This search covers 11 tin vacancies and targets a defect formation energy of 1.380 eV within 0.200 eV. The defect formation energy is calculated for each candidate in turn, with PBE in Quantum ESPRESSO. We start from the outward shift of the neighbours of the candidates, as found in earlier calculations.

```
candidate	crystal structure	defect	mean outward shift of neighbours (Å)
Sn3N4	Fd-3m	Sn vacancy (6-fold site), cell of 27 atoms	0.16
Ta6InSn	Pm-3	Sn vacancy, cell of 31 atoms	-0.09
GeSn3O8	Cmmm	Sn vacancy (site 2 of 2), cell of 23 atoms	0.11
Si3GeSn2N8	Pm	Sn vacancy (site 2 of 2), cell of 27 atoms	0.08
ZnSnAs2	P3m1	Sn vacancy, cell of 35 atoms	-0.26
SiSn7	P-43m	Sn vacancy (next to 1 Si and 3 Sn), cell of 31 atoms	-0.60
ZrTiPt2Sn2	R3m	Sn vacancy (4-fold site), cell of 23 atoms	0.01
SiGe4Sn3	P3m1	Sn vacancy (site 1 of 3), cell of 31 atoms	-0.55
MnAuSn	half-Heusler	Sn vacancy, cell of 23 atoms	-0.02
TiSn3S8	R-3m	Sn vacancy, cell of 23 atoms	-0.15
Rb2Sn2O3	R-3m	Sn vacancy, cell of 27 atoms	0.31
```

In earlier results for tin vacancies, candidates with a larger outward shift of the neighbours were mostly those with a higher defect formation energy. This informs which one we try next.

Our first calculation, for the Sn vacancy in TiSn3S8, yields 1.758 eV.

The value is above the target. The next candidate should have a smaller outward shift of the neighbours. The Sn vacancy in ZnSnAs2 has -0.26 Å, and it gives 2.620 eV.

Against expectation, the Sn vacancy in ZnSnAs2 moved the result away from the target. The outward shift of the neighbours is clearly only part of the picture, and we continue. To bring the value down, the search moves to a smaller outward shift of the neighbours and takes the Sn vacancy in SiGe4Sn3 (-0.55 Å), which gives 1.586 eV.

To bring the value down, the search moves to a smaller outward shift of the neighbours and takes the Sn vacancy in SiSn7 (-0.60 Å), which gives 1.430 eV.

This crystal is the one we were looking for, and the search ends here after four runs.